At which biaxial strain in the (001) plane does the volume per atom of SiGe (zinc blende) come to 21.59 Å³, within 0.02 Å³? This is determined from MACE-MPA-0 calculations carried out in MACE. Runs can be performed at -1, -0.5, 0, +0.5 and +1 % and at no other settings.

The search begins at 0 %, where the value is 21.70 Å³.

The current value is too high. It is known that stretching a crystal usually gives it more volume. The search therefore moves to -1 %, which yields 21.48 Å³.

A linear estimate from the last two runs gives about -0.50 %. Since -0.5 % is the nearest available setting, it is used next, yielding 21.59 Å³.

The target, 21.59 Å³, is thus reached within the tolerance after three runs.